Searching among films that contain iron for a chosen density of states near the Fermi level

Here the search runs over 14 films that contain iron: the aim is a density of states near the Fermi level of 0.89 states/eV per atom, within 0.02 states/eV per atom, and each candidate is calculated on its own with PBE in VASP 6.6.1.

Previous calculations supply the mean nearest-neighbour distance of all the candidates, gathered in the table below.

```
candidate	crystal structure	film	mean nearest-neighbour distance (Å)
Ga2Fe5B3(001)	–	7 Å, Ga at the surface	2.051
Fe3Ni2Pt(100)	Cmmm	5.5 Å	2.497
FeCoPd(100)	I4mm	7.0 Å	2.419
Fe3Sb4As2(010)	–	10 Å, As at the surface	2.464
FeNi3B2(110)	Fmm2	7.3 Å	2.031
FePd(110)	P4/mmm	7.7 Å	2.599
FeNi3(100)	Pmmn	8.1 Å	2.462
FeCoNi2(110)	Pmm2	6.1 Å	2.448
Fe3Pt(111)	–	9 Å, Fe at the surface	2.612
Fe2Ni(0001)	P-3m1	4.9 Å	2.362
Fe2NiRu(110)	P4/mmm	8.4 Å	2.461
FeNi2(110)	I4/mmm	7.1 Å	2.461
FeGe(10-10)	P6/mmm	5.7 Å	2.421
Fe2Ni3(110)	I4/mmm	7.1 Å	2.464
```

Previous results for films that contain iron suggest a useful rule: where the mean nearest-neighbour distance is larger, the density of states near the Fermi level is mostly higher too. The search makes use of this.

First up is Ga2Fe5B3(001): its density of states near the Fermi level comes out at 0.69 states/eV per atom. To bring the value up, the next choice has a larger mean nearest-neighbour distance: Fe2Ni(0001), at 2.362 Å, giving 0.89 states/eV per atom. With that result, the search has found its crystal, after two runs.